Zr2TiMoN4 (P2/m): mean nearest-neighbour distance as a function of biaxial strain in the (100) plane

This entry seeks the biaxial strain in the (100) plane at which Zr2TiMoN4 (P2/m) has a mean nearest-neighbour distance of 2.1563 Å. A deviation of 0.0020 Å is accepted. The runs use PBEsol in VASP 6.6.1. The permitted settings are -1.5, 0, +1.5 and +3 %. Runs at other settings are not possible.

Run one is at 0 %. It gives 2.1691 Å.

The value so far is too high. It is known that stretching a crystal usually moves its atoms apart. The next setting is chosen on the side this points to. That setting is -1.5 %. It gives 2.1564 Å. The result matches the target of 2.1563 Å within the tolerance. The search stops after two runs.